We want a crystal with a mean nearest-neighbour distance of 1.961 Å, to within 0.020 Å, from a list of 14 crystals of space group Imm2 that contain nitrogen. The calculations, with r2SCAN in VASP, go one candidate at a time.

Each candidate comes with a known mean atomic mass, as listed here.

| candidate | mean atomic mass (u) |
|---|---|
| ZrHf3NbC3N2 | 78.4 |
| TiWN2 | 64.9 |
| ZrHfTi2NbN5 | 52.8 |
| Nb2V2CN3 | 42.7 |
| TaWN2 | 98.2 |
| BaSi6N8 | 27.9 |
| Hf2Ti2MoN5 | 61.9 |
| TaMoN2 | 76.2 |
| HfNb3N4 | 64.2 |
| Al3WN2 | 48.8 |
| ZrHf4C4N | 86.7 |
| Na3PN2O6 | 18.7 |
| Zr8TeSe3N8 | 60.3 |
| TaCrN2 | 65.2 |

The choice of candidates is guided by what earlier results show for crystals of space group Imm2 that contain nitrogen: a higher mean atomic mass usually comes with a larger mean nearest-neighbour distance. First in line is TiWN2, with a result of 2.135 Å. The last result lies above the target, which calls for a lower mean atomic mass. The candidate Al3WN2, at 48.8 u, yields 1.955 Å. The value now falls within the accepted range around the target, so this is the crystal the search was after.